## Identification of a crystal with a prescribed maximum zone-centre phonon frequency without LO shift among crystals of space group I4/mmm

A maximum zone-centre phonon frequency without LO shift of 163.09 cm⁻¹, within 20.00 cm⁻¹, is sought among 13 crystals of space group I4/mmm. For this purpose, the candidates are calculated individually with the unnamed code at the PBEsol level.

The table below summarizes the mean atomic mass of each candidate, which does not need to be calculated.

| candidate | mean atomic mass (u) |
|---|---|
| CaCu2 | 55.7 |
| AlGa2C2 | 38.1 |
| Na2La2Si3O10 | 33.4 |
| TaAl2Ru | 84.0 |
| Ga3InN4 | 47.5 |
| Ta3NbC4 | 85.5 |
| Ta2PtRu | 164.5 |
| TaPd3 | 125.1 |
| CdPb2Te2Se | 143.5 |
| Ba2HfS4 | 83.1 |
| TiTaGe | 100.5 |
| ZrRu2Si2 | 69.9 |
| Ta2CuRu | 131.6 |

In earlier results for crystals of space group I4/mmm, the mean atomic mass and the maximum zone-centre phonon frequency without LO shift mostly change in opposite directions. This relation, limited to crystals of space group I4/mmm, served as a guide in the search. For TaAl2Ru, the first candidate, the maximum zone-centre phonon frequency without LO shift is calculated to be 336.57 cm⁻¹. With the result above the target, TiTaGe is selected next for its higher mean atomic mass of 100.5 u. This yields 275.34 cm⁻¹. From a linear estimate, a mean atomic mass of about 130.7 u is expected to give the target. The calculation is therefore performed for Ta2CuRu (131.6 u), the closest remaining candidate, giving 222.97 cm⁻¹. This result is too high, so a crystal with a higher mean atomic mass is taken next: CdPb2Te2Se, with a mean atomic mass of 143.5 u. It gives 160.02 cm⁻¹. This crystal is thus the one sought, and no further candidates were calculated. In total, four runs were made.